### How the pressure is chosen to give YAlIn2N4 (I4/mmm) a wanted minimum direct gap

At which pressure does the minimum direct gap of YAlIn2N4 (I4/mmm) come to 1.755 eV, within 0.020 eV? This is found out here by a series of calculations with HSE03, carried out in the unnamed code. The crystal structures used here had been relaxed beforehand with a different method, PBE. Runs are restricted to a fixed set of settings, namely 0, 2, 4 and 8 GPa.

The first run is made at 0 GPa, and a value of 1.374 eV is obtained. A value that is too low was found at the first setting, which lies at the edge of the available range. All remaining candidates are on one side of it. 4 GPa is therefore chosen, and the result is 1.574 eV.

A linear estimate from the last two runs puts the target at about 7.6 GPa. Since the nearest setting that can be used is 8 GPa, the next run is made there. It gives 1.758 eV. The result is close enough to the target, 1.755 eV, and no further runs are needed. In total, three runs were made.